## Finding the right pressure for the lattice parameter a of KYS2 (R-3m)

The question was at which pressure the lattice parameter a of KYS2 (R-3m) reaches 4.05 Å, to within 0.01 Å. I've tried to answer it with RPBE calculations in VASP 6.6.1. The calculations can only be run at 0, 1, 2 and 3 GPa.

To begin with I did a run at 0 GPa and got 4.10 Å. Because pressure usually shortens the lattice parameters, a value that is too high tells you which side of the range to search. I therefore went to 2 GPa and got 4.04 Å. That falls within the tolerance, so no further runs were needed. Interpolating between the runs, exactly 4.05 Å would be reached at about 1.67 GPa.